Aim of this experiment: find, among 11 crystals of space group Pmm2 that contain arsenic, one with a minimum direct gap of 1.263 eV (tolerance 0.040 eV). Method: HSE06 in VASP, one candidate after the other. We took the crystal structures from an earlier relaxation with PBEsol.

Each candidate is listed below with its mean atomic mass, which is known in advance.

```
candidate     mean atomic mass (u)
CaMgAsBr                        55
GaAl3As4                        56
SrPbAsI                        124
AlGaInAs3                       73
GaInAsP                         73
AlInAsP                         62
Al3GaSb2As2                     68
In4SbAs2P                       95
AlGaIn2As4                      78
AlGaIn2SbAs3                    84
Al4SbAs2P                       51
```

For crystals of space group Pmm2 that contain arsenic, earlier results indicate that the minimum direct gap is mostly smaller when the mean atomic mass is higher. The next candidate is chosen with this in mind.

For AlInAsP, the first candidate, the minimum direct gap is 1.905 eV. Since we are above the target, we move to a higher mean atomic mass. AlGaIn2SbAs3, at 84 u, gives 0.967 eV. Joining the two latest results by a straight line, we expect the target near a mean atomic mass of 77 u. We take AlGaIn2As4, whose mean atomic mass of 78 u is nearest, and obtain 1.133 eV. Since we are below the target, we move to a lower mean atomic mass. GaInAsP, at 73 u, gives 1.157 eV. The result is below the target. We therefore choose a candidate with a lower mean atomic mass, namely Al3GaSb2As2 (68 u), and obtain 1.280 eV. Hence this crystal is the one we set out to find, and the search ends.